### Ba2HfPbO6 (P4/mmm): mean nearest-neighbour distance as controlled by biaxial strain in the (001) plane

The aim is to find the biaxial strain in the (001) plane at which Ba2HfPbO6 (P4/mmm) has a mean nearest-neighbour distance of 2.283 Å (tolerance 0.001 Å). Calculations were run with PET-MAD-S 1.6+D3(BJ) in UPET. The available settings are limited to 0, +1, +2 and +3 %.

Starting at 0 %, the value obtained is 2.265 Å.
It is known that stretching a crystal usually moves its atoms apart. As the value at this point was too low, +1 % was chosen next and returned 2.274 Å.
From a linear estimate the target should lie at roughly +2.0 %. The run is made at +2 %, the closest available setting, and returns 2.283 Å.
This is within the tolerance of the target, so the search ends here.